# Searching crystals that contain silicon for a target transverse speed of sound

Among 12 crystals that contain silicon, one is sought whose transverse speed of sound is 3.34 km/s within 0.08 km/s. Calculations with SevenNet-l3i5 in SevenNet are run on one candidate after another.

Already known for all candidates is the mean atomic mass, listed below.

\begin{tabular}{lrr}
\hline
candidate & structure & mean atomic mass (u) \\
\hline
HfSiGe2O8 & Pmmm & 39.99 \\
TaW3Si5 & Cm & 96.99 \\
HfCoSi2 & Pmma & 73.40 \\
Si3Ge3N8 & R3 & 29.59 \\
W3SiGe5 & Fmm2 & 104.75 \\
V3Si & Pm-3n & 45.23 \\
Fe2Si3Ge & I4mm & 44.76 \\
SiGeSnPbO8 & P2 & 46.22 \\
LuYSi2O7 & C2/c & 39.28 \\
Ir2SiGe & Pmn2\_1 & 121.29 \\
TaNbIr4Mo2Si4 & Pm & 112.25 \\
SiGe & Pmm2 & 50.36 \\
\hline
\end{tabular}

Among crystals that contain silicon, a higher mean atomic mass has mostly gone with a lower transverse speed of sound in earlier results. That guides the choice here. Candidate one is Ir2SiGe, which gives 1.87 km/s. That is below the target. A crystal with a lower mean atomic mass should help, so HfCoSi2 (73.40 u) is next, giving 2.78 km/s. By a linear estimate, the target needs a mean atomic mass of about 43.93 u. Among the remaining crystals, Fe2Si3Ge is closest at 44.76 u. Its result is 3.05 km/s. The value falls short, so we pick Si3Ge3N8, with a lower mean atomic mass of 29.59 u. Its result is 5.06 km/s. Drawing a straight line through the last two results, the target should lie near a mean atomic mass of 42.57 u. The closest remaining candidate is HfSiGe2O8 (39.99 u), which gave 4.23 km/s. The window for the mean atomic mass is 39.99 u to 44.76 u, based on the results so far and the rule guiding the search. Checked against the untried candidates, it comes up empty. The nearest value we found was 3.05 km/s, for Fe2Si3Ge. The search ends without a match.